Question: which of 11 crystals of three elements reaches a transverse speed of sound of 3.526 km/s, to within 0.090 km/s? Candidates are run one after another with PET-OMAD-S in UPET.

The table below gives the known mean atomic mass of each candidate.

```
candidate  structure  mean atomic mass (u)
Ag3RhSn4        P2/m                 112.7
TiNbC2        P4/mmm                  41.2
Zr3Nb2Al3   P6_3/mcm                  67.6
Ta3NbC4       I4/mmm                  85.5
VWC2           P-6m2                  64.7
Hf4TiN5         C2/m                  83.2
BeHgS2        P6_3mc                  68.4
AlGa5N6         P3m1                  38.3
ZrMoC2         P-6m2                  52.8
Ga2SbP          P3m1                  73.0
Al5InP6         P31m                  36.3
```

Since earlier results for crystals of three elements show a higher mean atomic mass mostly going with a lower transverse speed of sound, the search follows that pattern when choosing candidates. A first calculation for Ga2SbP gives a transverse speed of sound of 2.497 km/s. Too low. We move to a lower mean atomic mass and try ZrMoC2 (52.8 u), which gives 4.384 km/s. Going by a linear estimate through the last two results, the target needs a mean atomic mass of about 62.0 u. Next is VWC2, closest at 64.7 u, which gives 3.467 km/s. This crystal is the one we were after, and the search ends.